AlBAs2 (P-4m2): the biaxial strain in the (001) plane that gives a mean nearest-neighbour distance of 2.2262 Å within 0.0020 Å is sought. Each run uses PBEsol in VASP. We can compute at -1, 0, +1 and +2 %, and at no setting in between.

Starting at +2 %: 2.2376 Å. As stretching a crystal usually moves its atoms apart, a value that is too high calls for a step toward 0 %. That run gives 2.2158 Å.

The last two runs put the target at about +1.0 % on a straight line. The closest setting, +1 %, gives 2.2267 Å. That meets the target of 2.2262 Å within tolerance. Search closed after three runs.